# Volume per atom of SrCaTiPbO6 (I-4) as a function of biaxial strain in the (001) plane

Question: at which biaxial strain in the (001) plane does the volume per atom of SrCaTiPbO6 (I-4) reach 12.566 Å³, within 0.020 Å³? We answer this with r2SCAN calculations in the unnamed plane-wave code. Runs can be done at -2.25, -1.5, -0.75 and 0 % and nowhere else. Any answer has to come from one of these settings.

Starting point: 0 %. This gives 12.861 Å³.

The search stands at a value that is too high. It is known that stretching a crystal usually gives it more volume. Following that, the next setting is -1.5 %. It gives 12.613 Å³.

Not far enough yet. Continuing in the same direction, we try -2.25 %. This gives 12.492 Å³.

The search ends without a match. The target, 12.566 Å³, falls between the results for the neighbouring settings -2.25 % and -1.5 %. Both miss it by more than the tolerance. -1.5 % comes closest, at 12.613 Å³. Interpolating linearly gives about -1.79 %.

All runs from this page are collected here. They appear in the order they were made.

```
strain (%)  volume per atom (Å³)
0                         12.861
-1.5                      12.613
-2.25                     12.492
```